This entry determines the pressure at which the lattice parameter c of AlInSbP (Pmm2) reaches 5.94 Å, within 0.01 Å, using PBEsol calculations in VASP. Of all possible settings, only 0, 0.5, 1 and 2 GPa are covered by calculations.

Starting at 1 GPa yields 5.97 Å.

So far the result is too high, and pressure usually shortens the lattice parameters. The search therefore moves to 2 GPa, which gives 5.94 Å. With that, the result lies within the tolerance, and the search stops after two runs.